Which share of Si replaced by Sn gives TiSi3O8 (P3m1) a lattice parameter c of 10.06 Å, to within 0.05 Å? Runs with PBEsol in the unnamed plane-wave code settle the question. For this task, you pick your runs from 0, 33.3, 66.7 and 100 % and from nothing else.

The first run, at 0 %, gives 8.97 Å. Since the first run sits at an end of the available range and falls short of the target, the search continues on the one side that is left. The next run uses 66.7 % and gives 9.76 Å. Drawing a straight line through the last two results puts the target near 92 %. The run at 100 %, the nearest setting, gives 10.06 Å. With this result the search is complete.